To find the thickness of a film with (010) faces at which the band gap of Bi2O3 (P2_1/c) is 2.442 eV, within 0.050 eV, I ran a series of calculations with PBE+D4 in VASP. I should add that the structures used here had already been relaxed with PBEsol. Runs are possible only at 4, 8.1, 12.1 and 16.2 Å, so that is the set of settings to choose from.

I started at 16.2 Å and got 2.105 eV. Since the starting run sat at the extreme end of the range and its result was already too low, the search could only move the other way. I tried 8.1 Å next and got 2.412 eV. Since this lies within the tolerance, the search was complete after two runs.